### The thickness of a film with (010) faces that gives CsRbSiI5Br (Imm2) a chosen mean nearest-neighbour distance

The target is a mean nearest-neighbour distance of 2.8649 Å for CsRbSiI5Br (Imm2), within 0.0002 Å. The setting to vary is thickness of a film with (010) faces. Each run uses PBEsol in GPAW 26.7.0. The settings at which a calculation may be performed are restricted to 4, 7.9, 11.9 and 15.9 Å.

At 7.9 Å, the first run yields 2.8409 Å. The result falls short of the target. A second run is needed to find the direction. At 15.9 Å the value is 2.8653 Å. The results at 7.9 Å and 15.9 Å bracket the target. A run at 11.9 Å lies in between. It gives 2.8648 Å. The value is close enough to the target. No further runs are needed.

Here are all the runs described above. They are listed in the order they were made.

| thickness (Å) | mean nearest-neighbour distance (Å) |
|---|---|
| 7.9 | 2.8409 |
| 15.9 | 2.8653 |
| 11.9 | 2.8648 |